**A screen of crystals of space group P3m1 that contain antimony by lattice parameter a**

The goal was to find, among 10 crystals of space group P3m1 that contain antimony, a crystal with a lattice parameter a of 4.505 Å, give or take 0.020 Å. Candidates were calculated one by one with WC in GPAW 26.7.0. The known mean atomic mass of the candidates is shown in the following table.

| candidate | mean atomic mass (u) |
|---|---|
| AlGaSbP | 62 |
| AlGa2SbN2 | 53 |
| In3SbAs2 | 103 |
| AlIn2Sb3 | 104 |
| GaInSbAs | 95 |
| GaAlSb2 | 85 |
| Al2GaSb3 | 81 |
| GaIn2Sb3 | 111 |
| AlGaBiSb | 107 |
| AlGa2SbP2 | 58 |

Earlier results for crystals of space group P3m1 that contain antimony showed that those with a higher mean atomic mass mostly had a larger lattice parameter a, and this guided the choice. The calculation for AlGa2SbN2, the first candidate, gave 3.153 Å. The result fell short, so a crystal with a higher mean atomic mass came next. GaIn2Sb3, at 111 u, gave 4.504 Å. With that result, the search had found its crystal after two runs.